The goal is a mean nearest-neighbour distance of 2.4833 Å for TiTaSi4 (P2_1/m), within 0.0007 Å. We vary the biaxial strain in the (001) plane and calculate with LDA in VASP. Calculations are available only at -1, -0.5, 0, +0.5 and +1 %.

The search begins at −1 %, with a result of 2.4780 Å.

The current result is too low. It is known that stretching a crystal usually moves its atoms apart. The search therefore moves to −0.5 %, which gives 2.4817 Å.

Still short of the target. A run further on, at +0.5 %, yields 2.4895 Å.

Since the target lies between the runs at −0.5 % and +0.5 %, we choose 0 %. It gives 2.4854 Å.

Between the neighbouring settings −0.5 % and 0 %, the result passes through the target of 2.4833 Å. Neither setting is within the tolerance. The nearest result is 2.4817 Å at −0.5 %. By linear interpolation, the target would be reached at about −0.28 %.